Finding the pressure that gives P (Cmce) the wanted lattice parameter b

For P (Cmce), I'm looking for the pressure that gives a lattice parameter b of 10.1902 Å ± 0.0100 Å, using PBE+D3(BJ) in VASP 6.6.1. Calculations were possible at 0, 0.5, 1 and 2 GPa, and at no other settings.

At 1 GPa the result is 10.0719 Å. Pressure usually shortens the lattice parameters. Given that the value is too low, 0.5 GPa is the sensible next setting, and it gives 10.1299 Å. The last two runs, joined by a straight line, hit the target at roughly -0.02 GPa. 0 GPa is the nearest setting I can use, and it gives 10.1958 Å. That is within the tolerance, so the search stops here.